Search among crystals of space group I4/m for a target density

Among 9 crystals of space group I4/m, one with a density of 4.16 g/cm³ is sought. The tolerance is 0.20 g/cm³. Calculations use PBEsol in Quantum ESPRESSO and cover one candidate per run. The mean atomic mass is available for all candidates. The table shows it.

<table>
<tr><th>candidate</th><th>mean atomic mass (u)</th></tr>
<tr><td>B2Te5</td><td>94</td></tr>
<tr><td>Ca2HfRuO6</td><td>46</td></tr>
<tr><td>In2Te5</td><td>124</td></tr>
<tr><td>ZrW4N5</td><td>90</td></tr>
<tr><td>Ca2ZrTiO6</td><td>32</td></tr>
<tr><td>Al4Rh</td><td>42</td></tr>
<tr><td>HfO2</td><td>70</td></tr>
<tr><td>Mg2ZrTiO6</td><td>28</td></tr>
<tr><td>Al4Co</td><td>33</td></tr>
</table>

Earlier results for crystals of space group I4/m show a trend. Those with a higher mean atomic mass mostly have a higher density. This guides the choice of candidates.

1. The search starts with B2Te5. The calculated density is 6.16 g/cm³.
2. Too high. The next pick is HfO2, whose mean atomic mass is lower, at 70 u. It gives 8.31 g/cm³.
3. HfO2 did not bring the result closer. The mean atomic mass is only a rough guide. Since the value is too high, Mg2ZrTiO6 follows. Its mean atomic mass of 28 u is lower. The calculation gives 4.18 g/cm³.

The condition is fulfilled by this crystal. No further candidates are examined.